Among 13 films with (11-20) faces, which reaches an electron affinity of 3.51 eV to within 0.06 eV? Calculations with GPAW at the PBE level, one crystal at a time, decide it.

Below are the band gaps of the candidates, as found in earlier calculations.

```
candidate         crystal structure                   film  band gap (eV)
Cd3Te2Se(11-20)                P3m1                  9.2 Å           1.31
Cd2SeS(11-20)                  R-3m                  4.0 Å           1.06
In2SbAs(11-20)                 P3m1                  4.5 Å           1.56
GaAlN2(11-20)                  P3m1                  6.3 Å           2.19
Al2CS(11-20)                    R3m                  8.6 Å           0.62
Al2AsP(11-20)                   R3m                  7.9 Å           1.28
AlGaInSb3(11-20)               P3m1                  9.0 Å           0.77
In3Sb2P(11-20)                 P3m1                  9.1 Å           0.79
SiGe3(11-20)                   P3m1        6.0 Å, H-capped           1.91
Si3Sn(11-20)                   P3m1        4.1 Å, H-capped           2.65
MgZn4S5(11-20)                    –  8 Å, S at the surface           2.64
Rb2SnF6(11-20)                P-3m1                  9.3 Å           4.92
Sc2SeC(11-20)                  R-3m                  3.5 Å           1.55
```

The choice is guided by earlier results for films with (11-20) faces: where the band gap is larger, the electron affinity is mostly smaller. The first candidate is Si3Sn(11-20), with an electron affinity of 2.85 eV. Below the target, hence Al2AsP(11-20) next, whose band gap of 1.28 eV is smaller. Result: 4.27 eV. From a straight line through the last two points, the band gap should be near 2.01 eV. We choose SiGe3(11-20), with 1.91 eV, and obtain 3.13 eV. By a straight line through the last two results, the target lies at a band gap of about 1.70 eV. The closest remaining crystal, In2SbAs(11-20) (1.56 eV), gives 3.56 eV. The target, 3.51 eV, is met within tolerance, so the search ends with this crystal after four runs.